Calculations with SevenNet-l3i5+D3(BJ) in SevenNet were run to find the share of Si replaced by Ge that brought the formation energy of CoSi (P2_13) to -0.4129 eV/atom within 0.0200 eV/atom. The calculations could be set up at 0, 25, 50, 75 and 100 % and at no other settings.

At 50 %, the initial run yielded -0.5302 eV/atom.

This was too low. With only one run, the direction was not yet known, so a second run was made at 100 %. It gave -0.3253 eV/atom.

The last two runs, joined by a straight line, indicated about 79 %. At 75 %, the closest available, the result was -0.4255 eV/atom.

The tolerance was met, and the search ended here.